## Finding the biaxial strain in the (0001) plane that gives Hf4SeS7 (P3m1) a target maximum zone-centre phonon frequency without LO shift

The search looks for the biaxial strain in the (0001) plane that brings the maximum zone-centre phonon frequency without LO shift of Hf4SeS7 (P3m1) to 334 cm⁻¹ within 1 cm⁻¹, using PBE+D3(BJ) calculations in the unnamed code. The available settings are -2.25, -1.5, -0.75 and 0 %. Runs at other settings are not possible.

Run 1 at -2.25 %: 338 cm⁻¹. Result of the first run, at the edge of the range: too high. The search therefore moves to the only side left and runs -0.75 %, obtaining 331 cm⁻¹.

Drawing a straight line through the last two runs puts the target at about -1.39 %. The run at -1.5 %, nearest to it, gives 334 cm⁻¹. This meets the target 334 cm⁻¹ within the tolerance. The search ends here, after three runs.